Which of 11 point defects in crystals that contain silicon has a substitution energy of 1.89 eV, within 0.20 eV? The candidates were calculated one at a time with HSE06 in VASP 6.6.1 to answer this. The table below lists the distance to the site's neighbours of each candidate, as known from earlier calculations.

```json
[
  {"candidate": "Cu2HgSiTe4", "crystal structure": "I-42m", "defect": "Ge-doped, cell of 40 atoms", "mean distance to neighbours (Å)": 2.613},
  {"candidate": "SrSiO3", "crystal structure": "cubic perovskite", "defect": "Ca-doped, cell of 40 atoms", "mean distance to neighbours (Å)": 2.550},
  {"candidate": "SiC", "crystal structure": "P6_3mc", "defect": "Fe-doped, cell of 48 atoms", "mean distance to neighbours (Å)": 1.897},
  {"candidate": "Mg8SiGe3", "crystal structure": "Pm-3m", "defect": "P-doped, cell of 24 atoms", "mean distance to neighbours (Å)": 2.775},
  {"candidate": "Si2SnN4", "crystal structure": "Cc", "defect": "C-doped, cell of 28 atoms", "mean distance to neighbours (Å)": 1.842},
  {"candidate": "BaSi2", "crystal structure": "P4_332", "defect": "Sn-doped, cell of 48 atoms", "mean distance to neighbours (Å)": 2.643},
  {"candidate": "Mg2Si2AsP3", "crystal structure": "C2", "defect": "Bi-doped, cell of 64 atoms", "mean distance to neighbours (Å)": 2.688},
  {"candidate": "Zn2Si2As3P", "crystal structure": "C2", "defect": "Ge-doped, cell of 32 atoms", "mean distance to neighbours (Å)": 2.419},
  {"candidate": "SiN2", "crystal structure": "Pa-3", "defect": "Ge-doped, cell of 24 atoms", "mean distance to neighbours (Å)": 1.960},
  {"candidate": "SiO2", "crystal structure": "rutile", "defect": "Pb-doped, cell of 48 atoms", "mean distance to neighbours (Å)": 2.032},
  {"candidate": "CdCuAgSiTe4", "crystal structure": "I-4", "defect": "Au-doped, cell of 40 atoms", "mean distance to neighbours (Å)": 2.753}
]
```

For point defects in crystals that contain silicon, previous results indicate that the substitution energy is mostly lower when the distance to the site's neighbours is larger, and the search made use of this.

Starting with Ge-doped SiN2, the calculation yields 2.74 eV. To bring the value down, the search moves to a larger distance to the site's neighbours and takes Ge-doped Zn2Si2As3P (2.419 Å), which gives 1.86 eV. This is the crystal the search was looking for, so no further candidates were examined.